Finding the pressure at which HfSnPb2O6 (P4/mmm) attains a chosen effective hole mass

This section concerns the pressure needed for the effective hole mass of HfSnPb2O6 (P4/mmm) to reach 0.442 mₑ, within a tolerance of 0.005 mₑ. I ran revTPSS calculations in VASP 6.6.1 at successive settings. Calculations can be carried out only at the following settings: 0, 10, 15 and 20 GPa.

I began at 0 GPa and obtained 1.590 mₑ.

Starting from an extreme setting gave a value that was too high. With every remaining setting on one side, 15 GPa was tried next, and the result was 0.445 mₑ. The result agrees with the target within the tolerance, and the search was complete after two runs.